## A prescribed lattice parameter a for AlIr (CsCl type) and the pressure required to reach it

It is asked at which pressure the lattice parameter a of AlIr (CsCl type) reaches 3.006 Å, within 0.002 Å. The question is answered by calculations with PBE in Quantum ESPRESSO. The settings open to calculation are restricted to 0, 2.5, 5 and 10 GPa.

A first calculation is made at 0 GPa, giving 3.016 Å. The value obtained so far is too high. Since pressure usually shortens the lattice parameters, the next run is made at 5 GPa, which gives 2.996 Å.

From a straight line through the two most recent results, the target is expected at about 2.5 GPa. At 2.5 GPa, the closest setting available, 3.006 Å is obtained. This is within the tolerance, and the search ends.